The following runs, performed with PBE+D3(BJ) in GPAW 26.7.0, seek the share of S replaced by Te that brings the volume per atom of S (P3_121) to 23.481 Å³, with a tolerance of 0.300 Å³. Calculations are available only at the following settings: 0, 33.3, 66.7 and 100 %.

The search begins at 100 %, where the result is 31.693 Å³. At the extreme setting used first, the value was too high. This leaves only the settings on one side to be tried. The run at 66.7 % gives 27.284 Å³.

A linear estimate based on the last two results places the target near 38 %. The closest setting that can be used is 33.3 %, and it yields 24.293 Å³. Since the value approached the target without reaching it, the next setting, 0 %, lies further in the same direction. The result is 23.482 Å³. This lies within the tolerance around the target of 23.481 Å³, and the search ends after four runs.